This search asks at which biaxial strain in the (010) plane the strain normal to the plane of AlGa6InN8 (Pm) reaches -0.33 %, within 0.07 %. r2SCAN calculations in the unnamed code answer it. For this question, the data set offers runs at -1, -0.5, +0.5 and +1 % and nowhere else.

A first run at -1 % returns 0.68 %.

The value so far is too high. Since a crystal that is stretched in a plane usually gets thinner across it, the search moves to -0.5 %, which gives 0.33 %.

The last two runs, joined by a straight line, point to about +0.44 %. The closest available setting, +0.5 %, gives -0.32 %.

This value falls within the tolerance of the target, so the search ends here after three runs.

The following table records all runs from this section in the order they ran.

| strain (%) | normal strain (%) |
|---|---|
| -1 | 0.68 |
| -0.5 | 0.33 |
| 0.5 | -0.32 |